Among 12 crystals of space group P4/mmm, we seek one whose elastic constant C11 is 244.1 GPa, to within 8.0 GPa. Runs in UPET 0.3.1 with PET-OMat-S give the elastic constant C11 candidate by candidate.

Earlier calculations supply the volumes per atom listed here for all candidates.

```
candidate   volume per atom (Å³)
Al4Ni3Ru                  12.432
Al2SbAs                   21.364
Ni6PdPt                   12.056
VPb2AsO6                  12.451
InPd2Sb                   18.928
Cu2PbPN                   16.419
TiTaCo2                   13.541
MnIn2Ni                   16.593
SrCoNO2                   11.656
TaWCN                     10.739
HgRu2Si                   15.081
SrHfBi2Sb4                28.478
```

For crystals of space group P4/mmm, earlier results link a larger volume per atom to a lower elastic constant C11 in most cases. The search uses this to pick candidates. For Al4Ni3Ru, the first candidate, the calculation gives 253.3 GPa. The result exceeds the target. We move to a larger volume per atom and pick VPb2AsO6 (12.451 Å³), which gives 247.4 GPa. This is the crystal sought. The search takes two runs in all.